Which of the crystals that contain tantalum has the wanted density of states near the Fermi level

Among 13 crystals that contain tantalum, we looked for one with a density of states near the Fermi level of 0.717 states/eV per atom, within 0.040 states/eV per atom. The density of states near the Fermi level was calculated with PBEsol in the unnamed plane-wave code, candidate by candidate. Earlier work had computed the mean nearest-neighbour distance for all candidates. The values follow.

| candidate | mean nearest-neighbour distance (Å) |
|---|---|
| Ta6Nb (C2/m) | 2.8276 |
| TaRh (P4/mmm) | 2.7700 |
| TaSi3C4 (P3m1) | 1.9172 |
| TaPt (P4/nmm) | 2.6846 |
| Ta3Mo (Fm-3m) | 2.8022 |
| Ta3Ru (Fm-3m) | 2.7679 |
| TaGe2 (P6_222) | 2.6525 |
| TiTaMo2Si4 (Pmm2) | 2.5520 |
| TaPd2 (Immm) | 2.7616 |
| TaMo (CsCl type) | 2.7668 |
| TaAu (P4/mmm) | 2.8682 |
| Hf2Ta3 (C2/m) | 2.8536 |
| TaRh (P4/nmm) | 2.6093 |

Earlier results for crystals that contain tantalum showed a pattern. Those with a larger mean nearest-neighbour distance mostly had a higher density of states near the Fermi level. This guided the choice. TiTaMo2Si4 was calculated first. The density of states near the Fermi level was 0.419 states/eV per atom. Below the target. A crystal with a larger mean nearest-neighbour distance was needed. We took TaRh (P4/mmm) (2.7700 Å), which gave 0.742 states/eV per atom. This was the crystal we were looking for. The search stopped.